For ZrSnS4 (single layer), which biaxial strain in its plane gives a minimum direct gap of 1.893 eV, within 0.004 eV? Each run is an HSE06@PBE calculation in GPAW. The crystal structures were relaxed beforehand with a different method, PBEsol. The calculations can be done at -0.5, 0, +0.5 and +1 % and at no other setting.

The search begins at -0.5 %, with a result of 1.917 eV. A value that is too high at an end setting leaves one direction open. The search takes that direction. +0.5 % gives 1.858 eV. The last two runs define a straight line. It hits the target near -0.09 %. The run at 0 %, the nearest setting, gives 1.890 eV. This lies within the tolerance. The search ends.